# Which of the crystals of space group Pm-3m meets the longitudinal speed of sound requirement

Among 11 crystals of space group Pm-3m, the task is to find one with a longitudinal speed of sound of 4.7 km/s, within 0.2 km/s. The longitudinal speed of sound is calculated with PBE in VASP, one candidate at a time. The table below lists the volume per atom of every candidate, taken from earlier calculations.

| candidate | volume per atom (Å³) |
|---|---|
| Zr3InN4 | 12.5 |
| ScIn3N4 | 12.7 |
| ScGa3N4 | 10.4 |
| Ti3TlN | 14.9 |
| ScAl3N4 | 9.4 |
| Na4Cl3F | 21.0 |
| Sc4SeN3 | 13.9 |
| Cd4SeS3 | 21.5 |
| La3InB | 30.4 |
| Mg3ZnSe4 | 20.5 |
| K8Se3S | 37.8 |

Earlier results for crystals of space group Pm-3m show that those with a larger volume per atom mostly have a lower longitudinal speed of sound. This guides the choice of candidates.

1. Starting with ScIn3N4, the calculated longitudinal speed of sound is 6.4 km/s.
2. The result is above the target. We therefore move to a crystal with a larger volume per atom, namely Na4Cl3F (21.0 Å³), which gives 4.7 km/s.

This is the crystal the search was looking for.